For Zn5CdO6 (P3m1), we search for the share of O replaced by S that gives a lattice parameter a of 3.71 Å within 0.03 Å. The calculations use LDA in the unnamed plane-wave code. The available settings are 0, 33.3, 50, 83.3 and 100 %, and no others.

The first run, at 100 %, gives 3.78 Å.

A first result above the target at the outermost setting leaves only one direction open. The search therefore turns to 50 % and finds 3.53 Å.

Drawing a straight line through the last two results, we expect the target at about 86 %. The nearest setting, 83.3 %, yields 3.70 Å.

This lies within the tolerance of the target, so the search ends.

The following table gathers all runs from this section in the order of their execution.

| share replaced (%) | a (Å) |
|---|---|
| 100 | 3.78 |
| 50 | 3.53 |
| 83.3 | 3.70 |